For TiN (rock salt), runs with AM05 in SIESTA 5.4.2 search for the biaxial strain in the (001) plane that brings the volume per atom to 9.349 Å³, within 0.020 Å³. Runs are possible only at -1.5, -0.75, 0, +0.75 and +1.5 %.

With -1.5 % as the starting point, the value is 9.130 Å³.

The value so far is too low. Since stretching a crystal usually gives it more volume, the next run moves to -0.75 %, which gives 9.243 Å³.

Following a straight line through the last two runs leads to about -0.05 %. At 0 %, nearest to that, the result is 9.352 Å³.

This falls within the tolerance, so the search for 9.349 Å³ ends with three runs.